Among 10 films that contain nickel, we searched for one with an ionisation energy of 6.05 eV, within 0.10 eV, calculating the ionisation energy with r2SCAN in VASP 6.6.1 for one candidate at a time.

Earlier calculations had provided the mean nearest-neighbour distance for every candidate, as summarised in the following table.

```
candidate          crystal structure                    film  mean nearest-neighbour distance (Å)
ScNiSb(110)             half-Heusler                  12.8 Å                               2.5648
CaZrNi2Sb2(11-20)                R3m                   4.3 Å                               2.4954
NiSi2P3(100)                    Imm2                   7.0 Å                               2.2028
La2ZnNiO6(11-20)                 R-3                   5.5 Å                               1.9588
BaNiF4(010)                   Cmc2_1                  14.4 Å                               2.0866
KMgNiIO6(11-20)                 P312                  10.4 Å                               1.9525
MgNiO2(001)                        –  8 Å, Ni at the surface                               2.0615
HfNiSn(110)             half-Heusler                   4.3 Å                               2.4637
NiTeSe(11-20)                   P3m1                   3.7 Å                               2.3633
NaNiO2(100)                     C2/m                  10.0 Å                               1.9739
```

Previous results on films that contain nickel showed the mean nearest-neighbour distance and the ionisation energy mostly moving in opposite directions, those with a larger mean nearest-neighbour distance having a lower ionisation energy. This guided the search.

For NiTeSe(11-20), calculated first, the ionisation energy came out as 4.76 eV.

This result was too low, so a crystal with a smaller mean nearest-neighbour distance was taken next: MgNiO2(001), with 2.0615 Å, gave 4.34 eV.

The result for MgNiO2(001) moved away from the target, contrary to the rule of thumb, so the mean nearest-neighbour distance did not determine the outcome alone. The search continued. As the result was too low, KMgNiIO6(11-20) followed, with a smaller mean nearest-neighbour distance of 1.9525 Å. It gave 6.03 eV.

This crystal was accordingly the one sought, and no further candidates were examined after three runs.